Using PBE as run in VASP 6.6.1, calculations are performed for Sc2Si2O7 (C2/m) at several values of the biaxial strain in the (001) plane until its mean nearest-neighbour distance lies within 0.0008 Å of 1.7162 Å. For this question, the available settings are -2, -1, 0, +1 and +2 %. Runs at any setting in between cannot be made.

The initial run is made at −1 % and gives 1.7202 Å. Stretching a crystal usually moves its atoms apart, as is known from physics. With the current value too high, this fixes the side on which the next setting lies, and −2 % was therefore run. Its result was 1.7164 Å. This is within the tolerance, and the search ends here after two runs.